Which of 13 crystals that contain tellurium has a volume per atom of 24.0 Å³, within 0.8 Å³? The volume per atom is calculated for one candidate at a time with r2SCAN in VASP 6.6.1.

For each candidate, the mean atomic mass is already known:

| candidate | structure | mean atomic mass (u) |
|---|---|---|
| SnTe | P6_3/mmc | 123.16 |
| HgTe | zinc blende | 164.09 |
| CdTe | R3m | 120.00 |
| La3Te4 | I-43d | 132.45 |
| Cd2TeO | P4/mmm | 92.10 |
| PbTe | P6_3/mmc | 167.40 |
| BeTe | Cmmm | 68.31 |
| Sn2TeSe | P4/mmm | 111.00 |
| HgTe | I-4m2 | 164.09 |
| MgTe | zinc blende | 75.95 |
| MoTe2 | P-1 | 117.05 |
| As2Te | R-3m | 92.48 |
| Cu2Te | antifluorite | 84.90 |

For crystals that contain tellurium, earlier results suggest that the volume per atom is mostly larger where the mean atomic mass is higher. The choice of candidates follows this trend. The search starts with MoTe2, whose volume per atom comes out as 27.0 Å³. Since the value is too high, the search turns to a lower mean atomic mass, choosing Sn2TeSe (111.00 u). It gives 29.9 Å³. The result for Sn2TeSe does not follow the rule of thumb and lies further from the target. Other factors besides the mean atomic mass play a part, and the search goes on. To bring the value down, a crystal with a lower mean atomic mass is chosen: Cu2Te, at 84.90 u. It gives 19.1 Å³. By a linear estimate from the last two results, the target lies near a mean atomic mass of 96.74 u. The closest remaining candidate is As2Te (92.48 u), which gives 24.1 Å³. This crystal is the one that was looked for, so the search ends after four runs.